# Which pressure gives Sr2H2BrCl (P4mm) the wanted mean nearest-neighbour distance

Question: which pressure brings the mean nearest-neighbour distance of Sr2H2BrCl (P4mm) to 2.5947 Å, within 0.0100 Å? Method: PBEsol in VASP 6.6.1. The settings that can be computed are 0, 4, 8, 12 and 16 GPa.

First run: 2.6154 Å at 4 GPa.

The last result was too high. The choice of the next setting follows from the fact that pressure usually brings the atoms closer together. That setting is 8 GPa. It yields 2.5635 Å.

The target of 2.5947 Å is bracketed by 4 GPa and 8 GPa. These are adjacent settings. Neither result lies within the tolerance. 4 GPa gives the closest value, 2.6154 Å. On a straight line between the two, the target is reached at about 5.6 GPa.